For Ti3Nb2N5 (R-3m), the question is what shear strain between [11-20] and [0001] gives a mean nearest-neighbour distance of 2.098 Å, within 0.001 Å. Runs at different settings were calculated in MACE 0.3.16 with MACE-MPA-0. It should be kept in mind that runs are possible only at 0, +1.2, +2.4 and +3.6 %.

The value at +2.4 %, the first setting tried, is 2.109 Å. So far the value is too high, and one run cannot tell which way to go. The second run, at +3.6 %, gives 2.099 Å. This meets the target of 2.098 Å within the tolerance, and the search ends.